Which of 13 crystals of two elements had a density of 5.7 g/cm³, within 0.3 g/cm³? We calculated one candidate after another with PBE in VASP.

For guidance, the mean atomic mass was already available for every candidate, as listed.

| candidate | mean atomic mass (u) |
|---|---|
| NdMo (WC type) | 120.09 |
| TaPb (zinc blende) | 194.07 |
| PdTe2 (CdI2 type) | 120.54 |
| K3Os (Cu3Au type) | 76.88 |
| AlN (P6_3mc) | 20.49 |
| InP2 (P-6m2) | 58.92 |
| Na3F2 (P-3m1) | 21.39 |
| GdCl (wurtzite) | 96.35 |
| Na16H (Pm) | 21.70 |
| NaCl (P-3m1) | 29.22 |
| Mg2I (Pnnm) | 58.50 |
| BeMo (rock salt) | 52.48 |
| AsSe4 (Im-3m) | 78.16 |

Among crystals of two elements, earlier results had shown that the density was mostly higher where the mean atomic mass was higher. We used this to pick candidates. We started with PdTe2, which gave 7.9 g/cm³. The result was above the target, so AsSe4 came next, at a lower mean atomic mass of 78.16 u. It gave 5.3 g/cm³. This was too low, so the next candidate had a higher mean atomic mass: GdCl, at 96.35 u. It gave 5.8 g/cm³. With this result the crystal was identified, and the search was complete.